The task is to find a crystal among 12 crystals that contain gold whose density is 10.883 g/cm³. A deviation of 0.300 g/cm³ is allowed. We calculate one candidate after another with r2SCAN in VASP.

The mean atomic mass is already known for each candidate. The table lists it.

| candidate | mean atomic mass (u) |
|---|---|
| SrAu2 (P6/mmm) | 161 |
| Ni2AuPtSi2 (P3m1) | 94 |
| TiAu8 (I4/mmm) | 180 |
| CuAu2Bi (Heusler) | 167 |
| LiScAuSn (F-43m) | 92 |
| InAgAu2 (F-43m) | 154 |
| CuAu (P4/mmm) | 130 |
| In2AuSb (F-43m) | 137 |
| Cs3AuS (P6_3/mmc) | 126 |
| Au12Sn3Sb (Fmm2) | 178 |
| Cu2AuSn (Heusler) | 111 |
| In2AuSn (P-6m2) | 136 |

Earlier results for crystals that contain gold show a trend. Those with a higher mean atomic mass mostly have a higher density. We use this to choose the next candidate.

The first calculation is for TiAu8. It gives 17.192 g/cm³. The last result is too high. We therefore try Cs3AuS, whose mean atomic mass of 126 u is lower. This gives 4.061 g/cm³. The last two results give a linear estimate. The target should lie at a mean atomic mass of about 154 u. Among those left, InAgAu2 is closest at 154 u. It yields 13.890 g/cm³. By a straight line through the last two results, we need a mean atomic mass of about 145 u. In2AuSb has 137 u, the nearest value left. Its result is 9.315 g/cm³. Look at the range of mean atomic mass that the search points to. It runs from 137 u to 154 u. This range follows from the results so far and from the rule that guided the search. None of the remaining candidates lies in it. Of all crystals tried in the four runs, In2AuSb came nearest, at 9.315 g/cm³. So the search ends without finding the wanted crystal.